I searched 8 crystals with the zinc-blende structure for a shear modulus of 18.94 GPa, with a tolerance of 2.00 GPa, calculating one candidate at a time with RPBE in VASP.

Here is the mean nearest-neighbour distance for each candidate, taken from earlier calculations:

```
candidate  mean nearest-neighbour distance (Å)
SnC                                     2.2184
SiGe                                    2.4483
InP                                     2.6051
SiC                                     1.9044
GaP                                     2.4036
AlP                                     2.3981
GaAs                                    2.5149
InSb                                    2.9084
```

Earlier results for crystals with the zinc-blende structure suggest that the shear modulus is mostly lower when the mean nearest-neighbour distance is larger. That guided my choice. I started with SiGe, which gives 53.99 GPa. With the value too high, the next candidate is GaAs, with a larger mean nearest-neighbour distance (2.5149 Å). It yields 37.66 GPa. A linear estimate from the last two results gives a mean nearest-neighbour distance of roughly 2.5912 Å, so I went with InP (2.6051 Å), the closest left, and got 30.63 GPa. This is too high, so a crystal with a larger mean nearest-neighbour distance is next: InSb, with 2.9084 Å. It gives 18.41 GPa. So this is the crystal I was looking for.